### Finding the pressure at which Ba2LaRuO6 (R-3) reaches a target lattice parameter a

Calculations with r2SCAN in VASP are used to find the pressure at which the lattice parameter a of Ba2LaRuO6 (R-3) equals 6.045 Å to within 0.003 Å. Within this work, runs are possible at 0, 1.5, 3 and 4.5 GPa and at no other settings.

With 0 GPa as the first setting, the result is 6.083 Å. It is known that pressure usually shortens the lattice parameters. With the present value too high, the next run therefore uses 1.5 GPa, which yields 6.063 Å. From a straight line through the last two points, about 2.8 GPa should reach the target. Running at the nearest setting, 3 GPa, gives 6.045 Å. Here the tolerance is met, and the search stops after three runs in total.